**Finding the share of Ga replaced by Sc at which Ga2InN3 (Cm) reaches a target mean nearest-neighbour distance**

At what share of Ga replaced by Sc does Ga2InN3 (Cm) reach a mean nearest-neighbour distance of 2.136 Å, within 0.008 Å? Calculations with PBEsol in VASP can answer that, as follows. Runs can be set up at 0, 25, 50, 75 and 100 %, but not at any setting other than these.

A first run at 50 % comes out at 2.015 Å.

The result falls short of the target, but one point gives no direction. A run at 100 % gives 2.137 Å.

That falls within the tolerance around the target, which ends the search.